### Finding the biaxial strain in the (11-20) plane at which CoNiPd (P3m1) reaches a target density

I looked for the biaxial strain in the (11-20) plane that brings the density of CoNiPd (P3m1) to 9.945 g/cm³, within 0.040 g/cm³, using PBEsol in VASP 6.6.1 and trying one setting after another. Bear in mind that the calculations can be set up at -3, -1.5, 0, +1.5 and +3 % and at no other settings.

The first run, at 0 %, gave 10.337 g/cm³. The value so far was too high, and since stretching a crystal usually lowers its density, the next setting had to lie on the side that corrects this. I chose +3 %, which gave 9.931 g/cm³.

Since this lies within the tolerance, the search was complete after two runs. Exactly 9.945 g/cm³ would lie at about +2.90 %, going by an interpolation between the runs.